Which biaxial strain in the (0001) plane brings the density of Si3Ge5 (P3m1) to 3.80 g/cm³, give or take 0.01 g/cm³? The calculations below, done with GFN1-xTB in tblite 0.8.0, settle it. Keep in mind that calculations could only be done for 0, +1, +2 and +3 %.

At +2 %, the first calculation comes out at 3.85 g/cm³.

Given that stretching a crystal usually lowers its density and that the result is too high, +3 % is next. That run returned 3.80 g/cm³.

That is within tolerance of the target, so the search stops here.